Calculations with PET-OMat-S in UPET 0.3.1 are used to determine the pressure at which the mean nearest-neighbour distance of BaAl2SnO6 (P4/mmm) equals 2.0211 Å, within 0.0020 Å. Calculations are available only at the following settings: 0, 4, 8 and 12 GPa.

The search starts at 0 GPa, with a result of 2.0355 Å. It is known that pressure usually brings the atoms closer together. As the value was too high, the search moved to 8 GPa, and the result was 2.0069 Å. A straight line through the last two runs reaches the target at about 4.0 GPa. The nearest available setting is 4 GPa, which gives 2.0205 Å. This lies within the tolerance of the target value, and the search ends here.